Here is our question. Which of 10 crystals that contain tantalum has a volume per atom of 23.24 Å³, within 0.40 Å³? We calculate the volume per atom for one candidate at a time, using PBE in VASP 6.6.1.

Before starting, look at the mean atomic mass. The table gives it for all candidates.

| candidate | mean atomic mass (u) |
|---|---|
| Na2TaZnO4 (P-6m2) | 44.54 |
| TaSi2Ge3 (P3m1) | 75.83 |
| RbNaTa4O12 (F-43m) | 56.90 |
| MgHfTa2O8 (P2) | 57.72 |
| TaSi2 (I4/mmm) | 79.04 |
| TaNb3Bi4 (Pmm2) | 161.95 |
| Ba2TaSbO6 (Fm-3m) | 67.34 |
| ZrTiTa2Si4 (Pmm2) | 76.67 |
| TaNb4N5 (Amm2) | 62.26 |
| Ta2Si3C5 (R3m) | 50.62 |

We can use earlier results for crystals that contain tantalum. In these, a higher mean atomic mass usually comes with a larger volume per atom. So the mean atomic mass helps us choose.

The search starts at TaSi2. There the volume per atom is 14.77 Å³. This falls short of the target. Next we look for a higher mean atomic mass. We take TaNb3Bi4, whose mean atomic mass is 161.95 u. It yields 23.27 Å³. This crystal fits. The search is over.